Using GPAW 26.7.0 with r2SCAN, I determine at which biaxial strain in the (001) plane the density of AlF3 (ReO3 type) is 2.900 g/cm³, to within 0.010 g/cm³. The set of settings I can compute is fixed to -2, -1, 0, +1 and +2 %, and no other setting can be checked.

I begin with a run at 0 % and obtain 2.952 g/cm³.

The last run left the value too high. Given that stretching a crystal usually lowers its density, the next setting should be +1 %. With it I get 2.901 g/cm³. This is close enough to 2.900 g/cm³, so no further run is needed.